The lattice parameter b of WMoS4 (single layer) as a function of share of S replaced by Se

At which share of S replaced by Se does the lattice parameter b of WMoS4 (single layer) reach 5.712 Å, within 0.020 Å? We answered this with calculations using Stillinger-Weber in LAMMPS 22 Jul 2025. Calculations are available only at 0, 12.5, 62.5, 75 and 100 %, so the answer is limited to these settings.

The first run, at 75 %, gives 5.642 Å. Since the value is too low and one run cannot tell which way to go, we checked 62.5 % as well and found 5.603 Å. From a straight line through the two latest points, the target should lie at about 97 %. The closest setting, 100 %, gives 5.717 Å. The target, 5.712 Å, is thus reached within the tolerance after three runs, and the search ends.